Calculations with WC in Quantum ESPRESSO were used to determine the thickness of a hydrogen-capped film with (110) faces at which the band gap of Si (diamond) reaches 0.923 eV, within 0.030 eV. The crystal structures had been relaxed with PBEsol before these calculations. No settings other than 5.8, 7.7, 9.6 and 11.5 Å were considered in the calculations.

A first run is made at 5.8 Å. It gives 1.389 eV.

The extreme setting used first gave too high a value. Consequently, only the settings on one side were left to be tried, and the run with 9.6 Å followed, yielding 0.941 eV. The target 0.923 eV is thereby reached within the tolerance, and no further runs were made.